The target is a minimum direct gap of 1.451 eV ± 0.100 eV. Among 16 crystals that contain germanium, candidates are calculated one by one using HSE06 (VASP 6.6.1). From earlier calculations, the candidates have the following formation energies:

| candidate | structure | formation energy (eV/atom) |
|---|---|---|
| CdCu2GeSe2S2 | C2 | -0.4955 |
| ZnGeN2 | R-3m | 0.1491 |
| GeSiO3 | cubic perovskite | -1.7273 |
| Ag2GeTeS2 | Imm2 | -0.2533 |
| ZnCu2GeSe4 | I-4 | -0.5016 |
| Ca6GeO8 | Fm-3m | -2.8033 |
| CaGe2O5 | C2/c | -2.1973 |
| MgGeSb2 | I-42d | -0.1332 |
| CdGeP2 | I-42d | -0.1539 |
| Sr6GeO8 | Fm-3m | -2.5801 |
| Li8GeSnO8 | Amm2 | -2.0131 |
| GeS2 | P4_12_12 | -0.3054 |
| TiGeO4 | I-4m2 | -2.4549 |
| ZnAg2GeSe2S2 | Fmm2 | -0.4290 |
| Ba6GeO8 | Fm-3m | -2.3891 |
| BaGe2PbO6 | Fm-3m | -1.7689 |

For crystals that contain germanium, a smaller minimum direct gap is mostly found together with a higher formation energy, according to earlier results. Candidates are chosen accordingly.

1. The search starts with TiGeO4: 4.328 eV.
2. Since the result is too high, the next candidate has a higher formation energy. ZnAg2GeSe2S2, with -0.4290 eV/atom, gives 1.098 eV.
3. The last two points, taken as linear, give a formation energy of about -0.6504 eV/atom for the target. The nearest remaining candidate, ZnCu2GeSe4 with -0.5016 eV/atom, gives 1.188 eV.
4. The value falls short of the target. BaGe2PbO6, whose formation energy is lower at -1.7689 eV/atom, is calculated next. It gives 1.392 eV.

This crystal is therefore identified as the one sought, and no further candidates are examined.